You vary the pressure for Si3GeO8 (P-4m2) until its minimum direct gap comes to 4.8 eV within 0.1 eV. The calculations run in CP2K 2026.2 with rev-vdW-DF2. The crystal structures were relaxed with PBE before these calculations. Only the settings 0, 3, 6 and 9 GPa are available for runs.

Run one uses 0 GPa and returns 4.6 eV. Since the first run sits at an end of the available range and falls short of the target, the search continues on the one side that is left. The next run uses 6 GPa and gives 5.0 eV. The last two runs, joined by a straight line, suggest about 3.0 GPa. The closest available choice is 3 GPa, and it yields 4.8 eV. With this result the search is complete.